We look for the biaxial strain in the (11-20) plane that brings the mean nearest-neighbour distance of CoO (R-3m) to 2.077 Å, with a tolerance of 0.001 Å, using PBEsol calculations in Quantum ESPRESSO 7.5. The set of available settings is limited to -2, -1, 0, +1 and +2 %.

We start at 0 %, which gives 2.075 Å. Our value is too low. It is known that stretching a crystal usually moves its atoms apart, so the search continues with +2 %. This gives 2.081 Å.

A straight line through the last two runs reaches the target at about +0.7 %. The nearest available setting is +1 %, which gives 2.078 Å. This meets the target: at +1 %, the result is 2.078 Å. The search took three runs.

The runs discussed so far are summarised below, in the order in which they were performed.

| strain (%) | mean nearest-neighbour distance (Å) |
|---|---|
| 0 | 2.075 |
| 2 | 2.081 |
| 1 | 2.078 |